## Which of the crystals that contain sulfur has the wanted density

Which of 15 crystals that contain sulfur has a density of 6.49 g/cm³, within 0.20 g/cm³? We calculate the density one candidate at a time with PET-MAD-S 1.6 in UPET. Each candidate's mean atomic mass is given here:

| candidate | structure | mean atomic mass (u) |
|---|---|---|
| Zn4SeS3 | Pmm2 | 54.58 |
| CdPb2S3 | P-3m1 | 103.83 |
| IrS2 | rutile | 85.45 |
| Mg3SeS2 | P3m1 | 36.00 |
| Ge2Sb2Te3SeS | Cm | 98.07 |
| In5CuS8 | F-43m | 63.87 |
| Pb3TeS2 | P-3m1 | 135.55 |
| MgZn2Hg3S6 | P3m1 | 79.10 |
| Lu4Se3S | Pm-3m | 121.11 |
| Cd3TeS2 | C2/m | 88.16 |
| AlInS3 | P6_3/mmc | 47.60 |
| TaPbS2 | P6_3/mmc | 113.07 |
| W3MoS12 | P4/mmm | 64.51 |
| BaTi2PbS6 | P4/mmm | 63.26 |
| LaSF | P4/nmm | 63.32 |

In crystals that contain sulfur, a higher density mostly goes with a higher mean atomic mass, according to earlier results. This guides the search.

We start with Lu4Se3S, which gives 9.36 g/cm³. Above target. MgZn2Hg3S6 has a lower mean atomic mass, 79.10 u, and gives 5.65 g/cm³. The linear estimate is a mean atomic mass of about 88.61 u. The closest remaining candidate is Cd3TeS2, at 88.16 u, which gives 6.39 g/cm³. The result meets the target of 6.49 g/cm³, so this is our crystal.